The aim of this search is to find the strain along [010] under uniaxial stress at which the density of HfTiO4 (C2/m) reaches 6.33 g/cm³, within 0.01 g/cm³. The question is answered with PBEsol calculations in Quantum ESPRESSO. Runs can be carried out only at -3, -1.5, 0, +1.5 and +3 %, so the answer has to be found among these settings.

The first calculation, at +1.5 %, gives 6.29 g/cm³. Stretching a crystal usually lowers its density, as is known from physics. With the current value too low, this fixes the side on which the next setting lies, and 0 % was therefore run. Its result was 6.33 g/cm³. This result lies close enough to the target, so no further runs are needed.